**Which of the crystals that contain sulfur has the wanted minimum direct gap**

The target is a minimum direct gap of 5.0 eV, within 0.1 eV, and the candidates are 12 crystals that contain sulfur. Calculations with SCAN in GPAW are run for one of them at a time. The structures used here were not relaxed with the same method. They had been relaxed earlier with r2SCAN.

We already know the mean atomic mass of all candidates, as follows.

| candidate | structure | mean atomic mass (u) |
|---|---|---|
| Al2Ag2SeS3 | C2 | 55.61 |
| ScCuS2 | P3m1 | 43.16 |
| Mg3ZnSeS3 | Pm | 39.18 |
| ScAg2BiS4 | P2/m | 74.74 |
| ZnS | zinc blende | 48.72 |
| Al2Au2SeS3 | C2 | 77.88 |
| ZnBeTeS | Cm | 58.51 |
| HfTiS4 | P2_1/m | 59.10 |
| Ga2CuAsS2 | I-4m2 | 57.01 |
| Li2S | antifluorite | 15.31 |
| Mg3HgS4 | P3m1 | 50.22 |
| ZnCd3S4 | P-43m | 66.36 |

We are guided by earlier results for crystals that contain sulfur, in which those with a higher mean atomic mass mostly show a smaller minimum direct gap.

Our first choice is ScCuS2. The result is 1.8 eV. The value falls short, so we go to Li2S, whose mean atomic mass of 15.31 u is lower. We obtain 5.0 eV. So this is the crystal in question, and no further candidates need to be checked.